# Finding the pressure that gives CO2 (rutile) a chosen minimum optical phonon frequency

Our question concerns CO2 (rutile): which pressure yields a minimum optical phonon frequency of 100.7 cm⁻¹ within 2.0 cm⁻¹? We proceed by running HSE06+D3 calculations in VASP. Calculations are available only at 0, 1, 2 and 4 GPa, so the answer has to be one of these settings.

The search opens with a run at 2 GPa, which gives 114.7 cm⁻¹. The result lies above the target, and the direction is not yet known, so we add a run at 1 GPa. It gives 101.4 cm⁻¹. This lies within the tolerance, so 100.7 cm⁻¹ counts as reached after two runs in total.